At which share of Sb replaced by Bi does the electron affinity of Sb2Se3 (single layer) reach 5.100 eV, within 0.006 eV? Calculations with PBEsol in GPAW 26.7.0 answer this. Runs can only be done at 0, 16.7, 66.7, 83.3 and 100 %. Nothing in between is available.

The search begins at 66.7 %, with a result of 5.019 eV. The first value lies below the target. Which way to move is not yet known, so a second run follows at 100 %, with 5.117 eV. Between 66.7 % and 100 % the value crosses the target, so 83.3 % is tried next, giving 5.087 eV. Neither 83.3 % nor 100 %, adjacent among the available settings, gives a result within the tolerance, although their results enclose 5.100 eV. The closer of the two is 83.3 % with 5.087 eV. A linear estimate places the crossing at about 91 %.